The question is which biaxial strain in the (0001) plane gives Gd2O3 (P-3m1) an in-plane stress of 2.49 GPa, to within 0.30 GPa, and it is answered by PBEsol calculations in VASP 6.6.1. Calculations are available only at -1, -0.5, +0.5 and +1 %, so the answer has to be chosen from among these settings.

At +0.5 %, the first run gives a value of 1.34 GPa. The result up to now is too low. It is known that more stretching needs more tensile stress, so the setting should be changed in that sense, and we therefore try +1 %, obtaining 2.64 GPa. The result agrees with 2.49 GPa to within the tolerance, and no further runs are needed. An interpolation between the runs puts exactly 2.49 GPa at roughly +0.942 %.